Task: find the share of Sr replaced by Ca at which the lattice parameter a of Sr6GeSnO2 (P4/mmm) reaches 7.278 Å, within 0.020 Å. Calculations with SevenNet-0 in SevenNet answer this. Runs are possible only at 0, 16.7, 66.7, 83.3 and 100 %.

Starting at 16.7 % yields 7.151 Å. Below target. A second run at 0 % is needed to see the direction, and it gives 7.269 Å. That is within the tolerance of the target, so the search ends.